Among 8 crystals that contain phosphorus, a crystal with a maximum zone-centre phonon frequency without LO shift of 391.2 cm⁻¹, within 3.0 cm⁻¹, is sought. Candidates are calculated one after another with PET-MAD-S 1.6, using UPET 0.3.1.

The mean atomic mass is already known for each candidate and is listed in the following table.

```
candidate           mean atomic mass (u)
YW6P4Cl4 (P-1)                        97
Al3Ga2As4P (I-4m2)                    55
Ga3PN2 (Cmc2_1)                       45
GaSbAsP (R3m)                         74
NbP (I4_1md)                          62
Al2GaIn2P5 (Cm)                       51
AlGa3In2P6 (Cm)                       54
Rb2Na2PBr (P4mm)                      55
```

In earlier results for crystals that contain phosphorus, the mean atomic masses and maximum zone-centre phonon frequencies without LO shift mostly move in opposite directions: a higher mean atomic mass goes with a lower maximum zone-centre phonon frequency without LO shift. The search draws on this.

The first crystal taken up is Al2GaIn2P5, and its maximum zone-centre phonon frequency without LO shift is found to be 431.1 cm⁻¹. The result lies above the target. Moving to a higher mean atomic mass, the next candidate is Al3Ga2As4P (55 u), which gives 432.0 cm⁻¹. The value for Al3Ga2As4P lies further from the target than before, although the rule of thumb suggested otherwise. Factors other than the mean atomic mass therefore play a role. The search is continued. As the value is too high, a candidate with a higher mean atomic mass is selected, namely GaSbAsP, with 74 u. Its result is 391.7 cm⁻¹. This crystal is therefore the one sought, and the search ends here.